**Finding the thickness of a film with (11-20) faces that gives K4ZnP2 (R-3m) a chosen mean nearest-neighbour distance**

At which thickness of a film with (11-20) faces does the mean nearest-neighbour distance of K4ZnP2 (R-3m) come to 2.7996 Å, within 0.0010 Å? This is answered with PBE in the unnamed plane-wave code. The available runs are limited to 5.7, 8.5, 11.3 and 14.2 Å.

Starting at 11.3 Å, the value is 2.7853 Å.

The result is too low, but one run cannot show which way to move. A second run at 14.2 Å gives 2.7990 Å.

With this, the target is reached. Two runs were needed in total.